We look for a crystal among 9 crystals of space group Cmm2 whose band gap is 2.82 eV, within 0.05 eV. The band gap is calculated with r2SCAN+rVV10, using VASP 6.6.1, for one candidate after the other. The table below collects the mean nearest-neighbour distance of the candidates, taken from earlier calculations.

| candidate | mean nearest-neighbour distance (Å) |
|---|---|
| InBN2 | 1.5929 |
| Al2Ga2Sb3P | 2.5063 |
| ScBN2 | 1.5998 |
| B2PN | 1.5585 |
| YScAg2S4 | 2.5857 |
| BSbN2 | 1.6113 |
| In8Te6SeS | 2.8988 |
| AlBN2 | 1.5332 |
| TaWMo2Si8 | 2.6096 |

Earlier results for crystals of space group Cmm2 show that those with a larger mean nearest-neighbour distance mostly have a smaller band gap. We use this to guide the choice of the next candidate.

The search starts with BSbN2, which gives 0.00 eV. Too low. The next choice is AlBN2, with a smaller mean nearest-neighbour distance of 1.5332 Å, and it yields 2.84 eV. With a result this close to 2.82 eV, this crystal is the answer, found after two runs.